**Searching crystals of space group R3 for a chosen minimum direct gap**

Which of 12 crystals of space group R3 gives a minimum direct gap of 0.6 eV? We accept results within 0.1 eV. Calculations use r2SCAN+rVV10 in VASP 6.6.1, one candidate at a time. The crystal structures were relaxed beforehand with PBE. Each candidate comes with a known mean atomic mass, shown here.

```
candidate       mean atomic mass (u)
Ba3CaMg2B3O9F3                 34.96
Ba3Mg2ZnB3O9F3                 36.16
LuAlGa2Se6                     81.52
AlGaIn2O6                      42.23
LaScBi2O6                      69.78
Si3Sn                          50.74
Ba3Mg2HgB3O9F3                 42.60
Si3Ge                          39.22
Zn2SiSnO6                      37.35
Ba3Mg2CdB3O9F3                 38.40
LaYCr2O6                       42.78
Li2TaNbO6                      38.37
```

For crystals of space group R3, earlier results link mean atomic mass and minimum direct gap. As the mean atomic mass rises, the minimum direct gap usually falls. The choice follows that link. For Ba3Mg2HgB3O9F3, the first candidate, we get 3.2 eV. Above target. The next choice is LaScBi2O6, with a higher mean atomic mass of 69.78 u. Its result is 3.4 eV. Against expectation, LaScBi2O6 lands further from the target. Other factors besides the mean atomic mass play a role. Since the value is too high, we look for a higher mean atomic mass. LuAlGa2Se6 has 81.52 u. It gives 0.7 eV. This crystal matches the target within the tolerance. The search is done.